Using PBE in GPAW, we look for the strain along the line at right angles to a shortest lattice vector under uniaxial stress at which the band gap of W2Te3Se (single layer) comes to 1.092 eV, with a tolerance of 0.007 eV. Our runs are limited to the settings 0, +0.75, +1.5 and +3 %.

The first run, at 0 %, gives 1.165 eV.

I start at one end of the range, and the result is too high. This leaves settings on one side only. With +1.5 %, the value becomes 1.096 eV.

The result falls within the tolerance, so no further run is needed.